# Choice of biaxial strain in the (001) plane for a target birefringence of SrCaTi2O6 (I-42m)

The aim is to find the biaxial strain in the (001) plane at which the birefringence of SrCaTi2O6 (I-42m) reaches 0.004, within 0.004. Calculations with r2SCAN+D3(BJ)-ATM in the unnamed plane-wave code are used. The available settings are limited to -3.6, -2.4, -1.2 and 0 %.

The run at 0 % comes first and gives 0.011. With the value of the first run too high at the extreme setting, the search can proceed in one direction only. It continues with -1.2 %, giving -0.007. No available setting reaches the target of 0.004 within tolerance. The results for the neighbouring settings -1.2 % and 0 % bracket it, but neither is close enough. The closest is 0 %, with 0.011, and a straight line between the two results reaches the target at about -0.5 %.